Which biaxial strain in the (001) plane gives SrNi2As2 (I4/mmm) the strain normal to the plane I want

I wanted the biaxial strain in the (001) plane at which SrNi2As2 (I4/mmm) has a strain normal to the plane of -4.12 %, to within 0.40 %. To find it, I ran PBE in Quantum ESPRESSO. I have -2.4, -1.2, +1.2 and +2.4 % to choose from when setting up runs, and nothing in between.

The first run, at -1.2 %, gives 1.97 %. The result so far is too high. Since a crystal that is stretched in a plane usually gets thinner across it, I moved to +2.4 %, which gives -4.06 %. This lies within the tolerance, which ends the search after two runs.